It is to be determined at which pressure a Grüneisen parameter of 1.65 ± 0.01 is obtained for Li2AuSn (F-43m). PET-OMAD-S calculations are run in UPET 0.3.1 for this. Runs may be carried out at 0, 4, 8 and 16 GPa, and at no other settings.

First, 0 GPa is tried. This gives 1.76.

Too high a value was returned by the first run, made at an extreme setting. This left settings on a single side, of which 8 GPa was taken next. It gave 1.65.

The result lies close enough to the target, and no further runs are needed. In total, two runs were made.